Finding the strain along [100] under uniaxial stress at which Mn2Cu2SbAs (P2_1/m) reaches a set density

Question: which strain along [100] under uniaxial stress gives Mn2Cu2SbAs (P2_1/m) a density of 7.446 g/cm³, within 0.006 g/cm³? It is answered by runs with SevenNet-0 in SevenNet. At settings other than -4.5, -3, -1.5 and 0 %, no runs are possible.

Run one is made at 0 % and gives 7.560 g/cm³. At the outermost setting the value was already too high. The remaining settings therefore all lie on one side, and -3 % comes next, giving 7.500 g/cm³. By a linear estimate from the last two runs, the target lies near -5.7 %. The closest setting available, -4.5 %, gives 7.447 g/cm³. The search therefore ends here, after three runs, with a result close enough to 7.446 g/cm³.